This search looks among 11 crystals that contain barium for one with a band gap of 3.12 eV, within 0.10 eV. Candidates are calculated one by one with PBE in CP2K.

The table below shows the formation energy for each candidate. The values come from earlier calculations.

```
candidate                  formation energy (eV/atom)
BaSrZr2Te6 (P-6m2)                              -1.15
Ba2SrHf4SnO12 (I4/mmm)                          -3.19
BaHfSnPbO6 (I-4)                                -2.35
BaMgGe (P4/nmm)                                 -0.54
Ba2HfO4 (I4/mmm)                                -3.20
BaSnO3 (P6_3/mmc)                               -1.88
Ba4Zr3HfO12 (Im-3m)                             -3.33
Ba3ZrTi2O9 (Amm2)                               -3.14
BaLiH3 (cubic perovskite)                       -0.54
BaZn2Ga2 (P4/nmm)                               -0.34
Ba4ZrTiSn2O12 (I4/mmm)                          -2.63
```

We choose candidates using a trend in earlier results for crystals that contain barium. In these, the band gap is mostly smaller when the formation energy is higher.

1. We start with BaZn2Ga2, which gives 0.00 eV.
2. Too low. A crystal with a lower formation energy is next. Ba3ZrTi2O9 has -3.14 eV/atom and gives 2.26 eV.
3. This is too low, so the next candidate has a lower formation energy: Ba4Zr3HfO12, with -3.33 eV/atom. It gives 3.14 eV.

This crystal is the one we looked for. The search ends here.